**Determination of the strain along [001] under uniaxial stress at which TaP (I4_1md) attains a specified volume per atom**

The strain along [001] under uniaxial stress at which the volume per atom of TaP (I4_1md) reaches 15.582 Å³, within 0.020 Å³, is sought. It is determined by calculations with r2SCAN in the unnamed code. Calculations are available only at the settings -2, -1, 0, +1 and +2 %.

Starting at 0 %, the calculation yields 15.741 Å³. Because stretching a crystal usually gives it more volume, a value that is too high indicates on which side the search should continue. Accordingly, −2 % is tried next, and 15.582 Å³ is obtained. The tolerance is met, and no further runs are needed. In all, two runs were made.